This entry searches 13 crystals that contain calcium for one with an effective hole mass of 1.239 mₑ, within 0.080 mₑ. Candidates are calculated one by one with PBEsol in the unnamed plane-wave code. Earlier calculations give the band gap of each candidate:

```
candidate	structure	band gap (eV)
BaCaTi2O6	R3m	2.312
CaCr2O4	I4_1/amd	1.395
CaAsCN	R3m	1.126
SrCaMg2O8	P-1	3.017
Ca2GaAgSe4	I-42m	1.277
Sr2Ca2BiSbO	I4mm	0.704
CaAlNO	Pmc2_1	1.846
Ca2GeSn3O6	Cm	1.574
Ba2Ca3As2O2	I4/mmm	1.097
SrCaO4	C2/m	2.949
Sr2Ca2Bi2O	Imm2	0.718
Ca2Mg4Te5S	C2/m	1.058
CaHf2PbO6	Imm2	3.273
```

Among crystals that contain calcium, those with a larger band gap mostly have a larger effective hole mass. The search uses this.

1. First candidate: CaAsCN, with 0.365 mₑ.
2. Below the target. A larger band gap is needed, so BaCaTi2O6 comes next, with 2.312 eV. Its result is 1.332 mₑ.
3. That is too high. So the next candidate has a smaller band gap: CaAlNO, with 1.846 eV. It gives 1.218 mₑ.

This is the one that was looked for, with the target of 1.239 mₑ met.